**The biaxial strain in the (001) plane required for a chosen volume per atom in NbWAsP3 (Cm)**

Our task is to locate the biaxial strain in the (001) plane that brings the volume per atom of NbWAsP3 (Cm) to 15.83 Å³, within 0.04 Å³, by means of PBEsol calculations in GPAW. Only the settings -1.2, 0, +1.2 and +2.4 % may be used for runs. Intermediate values are not accessible.

Starting at 0 %, we obtain 15.53 Å³. As the value found so far is too low and stretching a crystal usually gives it more volume, the search continues with +2.4 %. The result at this setting is 15.94 Å³. A linear estimate from the last two results places the target near +1.8 %. We therefore run at +1.2 %, the nearest setting available, and obtain 15.74 Å³. The settings +1.2 % and +2.4 % are neighbours, and their results bracket the target of 15.83 Å³. Neither result, however, lies within the tolerance. The closer of the two is +1.2 %, with 15.74 Å³. A straight line between the two results reaches the target at about +1.7 %.